This search concerns 10 crystals that contain oxygen, of which one with a mean nearest-neighbour distance within 0.0100 Å of 1.9465 Å is to be found. Each candidate is evaluated separately in VASP with LDA.

The table below lists the candidates together with their mean atomic mass, which is available beforehand.

| candidate | mean atomic mass (u) |
|---|---|
| HfO2 (fluorite) | 70.16 |
| MgZn2O3 (Cm) | 33.84 |
| V2InO4 (spinel) | 40.10 |
| MgZnO2 (Cm) | 30.42 |
| Y2HfSiO7 (Cm) | 45.13 |
| ZnCu2O4 (I4_1/amd) | 36.64 |
| SrCoSO2 (P4/mmm) | 42.12 |
| Zn2Al3GaO8 (Cm) | 29.24 |
| Co3Pd2PtO6 (C2/m) | 56.73 |
| La2CuO4 (I4/mmm) | 57.91 |

Earlier results for crystals that contain oxygen show that those with a higher mean atomic mass mostly have a larger mean nearest-neighbour distance. This is used to guide the choice of candidates.

1. A first calculation for La2CuO4 gave a mean nearest-neighbour distance of 2.1763 Å.
2. As the last result is too high, MgZn2O3, with a lower mean atomic mass (33.84 u), was calculated next and gave 1.9487 Å.

This crystal reproduces 1.9465 Å within the tolerance and is therefore the one that was looked for.